# A screen of crystals that contain magnesium by band gap

Which of 13 crystals that contain magnesium has a band gap of 1.79 eV, within 0.10 eV? The band gap is calculated for one candidate at a time. The calculations use HSE06@PBE in GPAW. The geometries were not relaxed in this step. They had been relaxed with PBE before. The table below shows the known mean atomic mass of each candidate.

```
candidate,mean atomic mass (u)
MgSO (R3),24.12
MgCd2O3 (Cm),49.52
Mg2TeS (P-4m2),52.07
Sr2MgWO6 (I4/m),47.94
RbLaMgMoO6 (F-43m),44.06
MgZnSiGeN4 (P1),30.80
MgZn2O3 (Ama2),33.84
MgSnO2 (P2_1/m),43.75
MgZn3Cd2O6 (Cm),45.10
MgZnCdHgTe4 (I-4),114.14
MgGeO2 (P3m1),32.23
Mg2Cd2TeSe3 (Pmm2),79.74
MgZnCdHgSe4 (Pm),89.82
```

Earlier results for crystals that contain magnesium show a trend. Those with a higher mean atomic mass mostly have a smaller band gap. This guides the choice. First comes MgZn3Cd2O6. Its result is 2.09 eV. The result is above the target. A crystal with a higher mean atomic mass is needed. Mg2TeS has a mean atomic mass of 52.07 u, and it gives 2.41 eV. The result for Mg2TeS moved away from the target. This goes against the rule of thumb. So the mean atomic mass is not all that counts. The search goes on. Since the result lies above the target, the next candidate should have a higher mean atomic mass. The choice is Mg2Cd2TeSe3 (79.74 u), giving 1.73 eV. This is the crystal we were looking for.